Looking for the right effective hole mass among crystals that contain antimony

We are looking for a crystal with an effective hole mass of 0.45 mₑ, within 0.02 mₑ, among 15 crystals that contain antimony. The effective hole mass of each candidate is calculated with rSCAN in VASP, one by one. Earlier calculations already give the minimum direct gap of each candidate, as listed below.

| candidate | minimum direct gap (eV) |
|---|---|
| Al3SbAs2 (P3m1) | 1.14 |
| Na3Sb (P6_3/mmc) | 0.88 |
| Al2SbAs (P-4m2) | 1.03 |
| Ba2LaSbO6 (R-3) | 4.87 |
| Li3Sb (P6_3/mmc) | 2.26 |
| Al4SbAs3 (P-43m) | 1.06 |
| Al2GaIn2Sb5 (Cm) | 0.71 |
| Al2GaInSb4 (R3m) | 0.36 |
| AlGa2Sb3 (Imm2) | 0.82 |
| GaAlSb2 (P-4m2) | 0.84 |
| Al3Sb2As (I-4m2) | 1.28 |
| Al4Bi2SbAs (P-42m) | 0.66 |
| AlGa2Sb3 (I-4m2) | 0.72 |
| Al4SbAs2P (Pmm2) | 1.07 |
| Ba2SbCl (R-3m) | 1.21 |

For crystals that contain antimony, earlier results show that minimum direct gap and effective hole mass tend to rise together: a larger minimum direct gap mostly means a larger effective hole mass. We use this to pick the next candidate.

We start with Na3Sb, which comes out at 0.32 mₑ. That is too low, so the next pick has a larger minimum direct gap: Al2SbAs, at 1.03 eV. It gives 0.22 mₑ. So Al2SbAs went the wrong way. The rule of thumb does not always hold, and the minimum direct gap is only part of the picture. Since the value falls short, we look for a larger minimum direct gap and choose Al3SbAs2, with 1.14 eV. Its result is 0.25 mₑ. That falls short of the target, which points to a larger minimum direct gap. The choice is Al3Sb2As, with a minimum direct gap of 1.28 eV, and it comes out at 0.21 mₑ. With Al3Sb2As, the value moved away from the target rather than toward it. The minimum direct gap is a guide, not the whole answer, so we carry on. Since the value falls short, we look for a larger minimum direct gap and choose Li3Sb, with 2.26 eV. Its result is 0.45 mₑ. This crystal fits the target of 0.45 mₑ, and the search ends here.